A screen of crystals that contain scandium by effective hole mass

We looked among 9 crystals that contain scandium for one whose effective hole mass came to 2.071 mₑ, within 0.070 mₑ, calculating one candidate after another with PBE in VASP. Earlier calculations had already given the band gap of each candidate, as listed below.

```
candidate  structure  band gap (eV)
LaSc2SbO6        R32          1.179
Sc4InN5         I4/m          0.975
ScAlBr5Cl         P1          2.087
Sc2SiSnO7         Cm          3.805
Sc2ZrHfO7     Cmc2_1          2.967
ScInSi2O7         C2          3.477
LuScO3            R3          4.348
YSc3InN5         R3m          0.524
Sc2ZrS2N2      P-6m2          0.610
```

This rule held for crystals that contain scandium in earlier results: those with a larger band gap mostly had a larger effective hole mass. It shaped the order of the search.

The first candidate was Sc2ZrS2N2, with an effective hole mass of 0.247 mₑ. The value was too low, pointing to a larger band gap. The next candidate, Sc2SiSnO7 with 3.805 eV, gave 2.124 mₑ. This crystal met the target, and the search ended there.